Which isotropic strain brings ZnGeAs2 (chalcopyrite) to the set shortest interatomic distance

For ZnGeAs2 (chalcopyrite), the isotropic strain is varied until the shortest interatomic distance is 2.394 Å within 0.003 Å. Each run is a PBEsol calculation in the unnamed code. We can run at -2.25, -1.5, -0.75 and 0 %, nothing in between.

At 0 % the result is 2.436 Å. Current result too high, and stretching the lattice lengthens the bonds, so the search moves to -0.75 %. Result: 2.416 Å. By a straight line through the last two points, the target lies at about -1.57 %. The run at -1.5 %, the closest setting available, gives 2.396 Å. This is within the tolerance, so the search ends.